**Finding the biaxial strain in the (11-20) plane that gives Mn2NiSeS2 (P3m1) the wanted density**

The question addressed here is at which biaxial strain in the (11-20) plane the density of Mn2NiSeS2 (P3m1) reaches 5.61 g/cm³, within 0.02 g/cm³, and calculations with UPET at the PET-OMat-S level are used to answer it. It should be kept in mind that the available settings are limited to -2, -1, 0, +1 and +2 %.

At 0 %, the initial calculation yields 5.56 g/cm³. The result so far was too low, and since stretching a crystal usually lowers its density, the next run used -1 %, which gave 5.64 g/cm³. The target of 5.61 g/cm³ falls between the results for -1 % and 0 %, two neighbouring settings, and since neither is within the tolerance, the search concluded without a match. The closest result is that of -1 %, at 5.64 g/cm³, while a straight line between the two points meets the target at about -0.6 %.